For Mg3ZnSeS3 (Pmm2), the question was at which biaxial strain in the (001) plane its volume per atom would equal 22.33 Å³, to within 0.02 Å³. Runs with PBEsol in VASP were made to answer it. Runs could be performed only at -3, -2, -1 and 0 %.

The first run, at 0 %, gave 22.47 Å³. The result up to this point had been too high. As stretching a crystal usually gives it more volume, -1 % lay on the side that should correct this, and it gave 22.32 Å³. The result lay within the tolerance of the target, so the search for 22.33 Å³ was complete after two runs.